Among 8 crystals of space group I4/mcm, one with a volume per atom of 13.19 Å³ (tolerance 0.60 Å³) is sought. Candidates are calculated one after the other with r2SCAN in the unnamed plane-wave code. To guide the choice, the table below gives the known mean atomic mass of every candidate.

```
candidate  mean atomic mass (u)
La2Zn                       114
Hf2Si                       128
CoGe2                        68
SrSnO3                       51
Al5Pd                        40
KInTe2                      102
Al5Cu                        33
Mn2P                         47
```

Among crystals of space group I4/mcm, a higher mean atomic mass has mostly gone together with a larger volume per atom in earlier results. The search uses this as a guide. A first calculation, for Mn2P, yields 10.58 Å³. The result lies below the target. We therefore move to a higher mean atomic mass and calculate SrSnO3 (51 u), which yields 13.25 Å³. This crystal therefore meets the requirement, which completes the search.